**Films with (111) faces that contain gold screened for work function**

Goal: find, among 14 films with (111) faces that contain gold, a crystal whose work function is within 0.04 eV of 4.85 eV. The work function of each candidate is calculated separately with PBE in GPAW. Earlier calculations already provide the mean nearest-neighbour distance for each candidate. These values are:

```
candidate     crystal structure                     film  mean nearest-neighbour distance (Å)
CdAu3(111)           Cu3Au type                    4.9 Å                                 2.96
AuMo6(111)                    –  13 Å, Au at the surface                                 2.67
Ga2Au(111)         antifluorite                    7.2 Å                                 2.67
Cd2AgAu(111)                  –   7 Å, Cd at the surface                                 2.93
AuSnBi(111)                   –   8 Å, Sn at the surface                                 3.03
Cu3Au(111)           Cu3Au type                   10.9 Å                                 2.64
Fe2Au(111)                    –   7 Å, Fe at the surface                                 2.76
Nb9Au2(111)                   –  10 Å, Au at the surface                                 2.73
Au(111)                     fcc                   21.6 Å                                 2.95
Mg2AgAu(111)                  –   7 Å, Mg at the surface                                 2.92
AuBi2(111)                    –   8 Å, Bi at the surface                                 3.04
Ni3Au2(111)                   –  10 Å, Au at the surface                                 2.48
Ag3Au(111)                    –   7 Å, Ag at the surface                                 2.92
CuAu(111)                     –   8 Å, Au at the surface                                 2.55
```

For films with (111) faces that contain gold, earlier results indicate that the work function is mostly smaller where the mean nearest-neighbour distance is larger. The choice of candidates follows this trend. We start with Cd2AgAu(111): 4.18 eV. To bring the value up, Cu3Au(111) is chosen for its smaller mean nearest-neighbour distance of 2.64 Å. It yields 4.85 eV. This value matches the target of 4.85 eV within the tolerance, so the search ends with this crystal.